Selection by density among crystals that contain cadmium

Among 13 crystals that contain cadmium, the one with a density of 5.45 g/cm³, within 0.10 g/cm³, is sought. Candidates are calculated one after another with PET-OMAD-S+D3(BJ), using UPET. The following table gives the known mean atomic mass of every candidate.

| candidate | mean atomic mass (u) |
|---|---|
| MgCd5Te6 (P3m1) | 112.66 |
| MgCdCl4 (C2/m) | 46.42 |
| Cd4Se3S (P-43m) | 89.83 |
| MgCdSe2 (I-42d) | 73.66 |
| ZnCd3Se4 (Pc) | 89.81 |
| ZnCdHgTe3 (Imm2) | 126.86 |
| Cd2Hg2Te3S (Pm) | 130.11 |
| CdPbTeSe (P3m1) | 131.55 |
| Mg4CdS5 (I-4m2) | 36.99 |
| Cd2SeS (P-4m2) | 83.96 |
| Cd6TeSe3S2 (P3m1) | 91.92 |
| MgZn3Cd2Se6 (P31m) | 76.59 |
| Zn2CdSeS2 (I-4m2) | 64.38 |

Previous results for crystals that contain cadmium show mean atomic mass and density rising together in most cases, those with a higher mean atomic mass having a higher density. This was used to direct the search. Cd6TeSe3S2 is calculated first and gives 5.65 g/cm³. This result is too high, so a crystal with a lower mean atomic mass is taken next: ZnCd3Se4, with 89.81 u. It gives 5.80 g/cm³. Contrary to the rule of thumb, ZnCd3Se4 gives a value further from the target. The mean atomic mass is therefore not the sole factor, and the search goes on. Since the result is too high, Cd2SeS is chosen next for its lower mean atomic mass of 83.96 u. Its calculated value is 5.45 g/cm³. As the result lies within the tolerance, the search ended with this crystal.